**Exercise: the mean nearest-neighbour distance of FeNi (P4/mmm) as a function of the pressure**

For FeNi (P4/mmm), we look for the pressure at which the mean nearest-neighbour distance comes to 2.4768 Å, allowing a deviation of 0.0040 Å. Each run uses PW91 in SIESTA. Calculations are available only at the following settings: 0, 5, 10 and 20 GPa.

The first run, at 0 GPa, gives 2.5191 Å.

The value so far is too high. Because pressure usually brings the atoms closer together, the next setting should lie on the side this indicates, so we try 10 GPa. It gives 2.4743 Å. Since this result is within the tolerance of the target, no further run is needed.